The maximum zone-centre phonon frequency without LO shift of WMoS4 (single layer) depends on the biaxial strain in its plane. We look for the setting that gives 454 cm⁻¹, within 1 cm⁻¹. Each run uses LDA in GPAW. We can run the calculation only at 0, +0.75, +1.5 and +2.25 %.

We begin with 0 %. This gives 465 cm⁻¹. The first run used a setting at one end of the range and gave a value that is too high. Only settings on one side remain. The next run therefore uses +1.5 %, which gives 458 cm⁻¹.

The last two runs give a linear estimate of about +2.36 %. We choose +2.25 %, the closest setting, and find 454 cm⁻¹. This is close enough. We end the search here.